Find the biaxial strain in the (100) plane that brings the mean nearest-neighbour distance of NbMo (Cmmm) to 2.752 Å within 0.003 Å. Calculations use r2SCAN in VASP. Calculations can only be run at the following settings: -1.5, 0, +1.5 and +3 %.

A first calculation at 0 % yields 2.770 Å. So far the result is too high, and stretching a crystal usually moves its atoms apart. This points to -1.5 %, where we obtain 2.753 Å. That lies within the tolerance, and the search is complete after two runs.